Biaxial strain in the (100) plane and the mean nearest-neighbour distance of Si3GeO8 (C2/m)

We seek the biaxial strain in the (100) plane at which Si3GeO8 (C2/m) has a mean nearest-neighbour distance of 1.7822 Å, within 0.0007 Å. The answer comes from SevenNet-0+D3(BJ) calculations in SevenNet. The calculations can be done at -0.5, 0, +0.5 and +1 % only.

A first run at +1 % gives 1.7921 Å.

A value that is too high calls for a change of setting. Since stretching a crystal usually moves its atoms apart, the change went toward 0 %. This gave 1.7823 Å.

The result lies within the tolerance. No further runs are needed.